## Finding the strain along [1-100] under uniaxial stress at which LaAlS3 (R-3c) reaches a target transverse strain

Goal: find the strain along [1-100] under uniaxial stress that gives LaAlS3 (R-3c) a transverse strain of 0.8 %, to within 0.1 %. Method: HSE06 in VASP. The setting is limited to a fixed set. It can take -3, -1.5, +1.5 and +3 %, and nothing in between.

At +1.5 %, the first run gives -0.4 %. The current result is too low. We know that a crystal that is stretched in one direction usually shrinks across it. So we move to -3 %. The result there is 1.5 %. A straight line through the last two runs reaches the target at about -1.3 %. The nearest available setting is -1.5 %. It gives 0.8 %. At -1.5 % we get 0.8 %. This is within the tolerance, so the search ends here after three runs.